A search among sheets that contain tellurium for a chosen work function

Among 10 sheets that contain tellurium, I wanted to find one with a work function of 4.687 eV, allowing 0.020 eV. Rather than calculating all of them, I computed the work function with WC in SIESTA for one candidate after another. I begin with the mean nearest-neighbour distance of the candidates, known from earlier calculations and given in the table below.

```
candidate   mean nearest-neighbour distance (Å)
GeSnTe4                                   2.869
TiTe2                                     2.768
HfTeS                                     2.646
TaMoTe4                                   2.762
ZrHfTe2Se2                                2.734
ZrSnTe4                                   2.908
VMoTe4                                    2.700
ZrHfSn2Te8                                2.896
ZrTaMoTe6                                 2.790
FePTe3                                    2.487
```

In earlier results for sheets that contain tellurium, the mean nearest-neighbour distance and the work function have mostly risen together, a larger mean nearest-neighbour distance going with a larger work function. I follow this trend in picking the next candidate.

I began with ZrTaMoTe6, for which the work function comes out as 4.735 eV.

As the value is too high, I went on to TaMoTe4, whose mean nearest-neighbour distance of 2.762 Å is smaller. The calculation gives 5.063 eV.

The result for TaMoTe4 moved away from the target, contrary to the rule of thumb, so the mean nearest-neighbour distance is evidently not all that matters. I continue the search nonetheless. Since the value exceeds the target, the next candidate should have a smaller mean nearest-neighbour distance. I chose FePTe3 (2.487 Å) and obtained 4.677 eV.

The search is over: this is the crystal that meets the target of 4.687 eV.